Goal: the biaxial strain in the (100) plane at which the mean nearest-neighbour distance of In2CuAgSe2S2 (P-4) reaches 2.4309 Å, within 0.0006 Å. Calculations use PET-MAD-S 1.6 in UPET. Calculations can be done for -1.6, -0.8, 0, +0.8 and +1.6 % and for no other settings.

At 0 %, the first calculation gives 2.4322 Å. The value so far is too high. It is known that stretching a crystal usually moves its atoms apart. So the next setting is -1.6 %. It gives 2.4262 Å. Bracketed by -1.6 % and 0 %. Next setting: -0.8 %, in between. Value: 2.4292 Å. Result: no available setting fits. The target of 2.4309 Å falls between -0.8 % and 0 %. Neither result is within the tolerance. Best result: 0 %, with 2.4322 Å. A straight line between the two would hit the target near -0.35 %.